# Search among crystals that contain germanium for a target minimum direct gap

The question is which of 12 crystals that contain germanium has a minimum direct gap of 0.718 eV, within 0.070 eV. The minimum direct gap is calculated with r2SCAN+rVV10 in VASP 6.6.1, one candidate at a time. Structures were not relaxed in this step. They had been relaxed beforehand with rev-vdW-DF2. The mean atomic mass is available for all candidates. The table shows it.

| candidate | mean atomic mass (u) |
|---|---|
| Ge3SnCl8 (P-6m2) | 51.7 |
| Ge2SbAsTe5 (P3m1) | 108.9 |
| Zn3GeO4 (R3m) | 41.6 |
| GeS (Pnma) | 52.3 |
| GeBi2Sb2I2 (R-3m) | 141.1 |
| BaGeI2F2 (R-3m) | 83.6 |
| Ge4SnTe4S (R3m) | 95.2 |
| ScGe2SbSe5 (P3m1) | 78.5 |
| Sc2Ge2Se5 (P-3m1) | 70.0 |
| Ga2Ge2O5 (P-3m1) | 40.5 |
| Sc2Ge2S5 (P-3m1) | 43.9 |
| La2GeI2 (R-3m) | 120.8 |

The choice of candidates relies on earlier results for crystals that contain germanium. There, the minimum direct gap mostly falls as the mean atomic mass rises. Those with a higher mean atomic mass mostly have a smaller minimum direct gap.

The search starts with La2GeI2. The calculated minimum direct gap is 0.580 eV. Too low. The next pick is Ge2SbAsTe5, whose mean atomic mass is lower, at 108.9 u. It gives 0.164 eV. Ge2SbAsTe5 did not bring the result closer. The mean atomic mass is only a rough guide. Since the value is too low, ScGe2SbSe5 follows. Its mean atomic mass of 78.5 u is lower. The calculation gives 0.749 eV. This crystal matches the target of 0.718 eV. The search is complete after three runs.